For LiNbO2 (P6_3/mmc), the biaxial strain in the (0001) plane is sought at which a static permittivity of 16.3 is obtained, with a tolerance of 0.1. All runs were carried out with PBE in VASP. The set of settings for which runs are possible is limited to -0.5, 0, +0.5 and +1 %.

The search is started at 0 %, which yields 15.8.

As the value is too low and one run gives no indication of the direction to take, the calculation is repeated at +1 %, yielding 16.7.

The straight line through the two latest values crosses the target at roughly +0.56 %. Accordingly, +0.5 % is chosen as the nearest available setting, and 16.3 is obtained.

The target value, 16.3, is thus reached within the tolerance, and the search was stopped.